**Choosing one of the crystals of space group P4mm by its elastic constant C33**

I tried to identify which of 14 crystals of space group P4mm has an elastic constant C33 matching 361 GPa within 20 GPa. For this I ran PBEsol calculations in GPAW, one candidate at a time. For each candidate, the volume per atom is known from earlier calculations, as shown in the following table.

\begin{tabular}{lr}
\hline
candidate & volume per atom (Å³) \\
\hline
TiSnO3 & 12.92 \\
TiTaGe2 & 16.17 \\
Ba2TiPbO6 & 14.26 \\
Na2Ag2TeSe & 22.95 \\
Al4CoRh2Ru & 12.80 \\
Sr2H2BrCl & 19.86 \\
K2Ca2BiAs & 36.07 \\
TiAlIrRu & 13.83 \\
Rb2Mg2SbP & 29.57 \\
NbWSi3Ge & 14.27 \\
Li2Ag2TeSe & 19.71 \\
TiSnPb2O6 & 13.13 \\
K2Ca2SbAs & 35.16 \\
TiNbAlW & 16.13 \\
\hline
\end{tabular}

For crystals of space group P4mm, earlier results suggest that the elastic constant C33 is mostly lower when the volume per atom is larger. I used this rule to pick candidates. The first candidate I calculated was TiSnPb2O6, and its elastic constant C33 came out as 134 GPa. To bring the result up, I went to Al4CoRh2Ru, which has a smaller volume per atom (12.80 Å³). Its result was 365 GPa. That meets the target of 361 GPa within the tolerance, so this is the crystal I wanted, found after two runs.